ZnCdSe2 (R3m): the share of Cd replaced by Hg required for a given band gap

Calculations with HSE06 in the unnamed code were used to find the share of Cd replaced by Hg at which ZnCdSe2 (R3m) has a band gap of 1.331 eV, within 0.050 eV. Before these calculations, the structures were relaxed with PBE. Calculations are restricted to the settings 0, 25, 50, 75 and 100 %, and no others can be run.

The search was started at 100 %, where 0.635 eV was obtained.
Since the first run already used an extreme setting and its value came out too low, the search could only continue in one direction. The next run was made at 50 %, which gave 1.067 eV.
By a linear estimate through the last two runs, about 19 % would be needed. At 25 %, the nearest setting available, 1.323 eV was obtained.
The target of 1.331 eV is met within the tolerance, so no further runs were needed.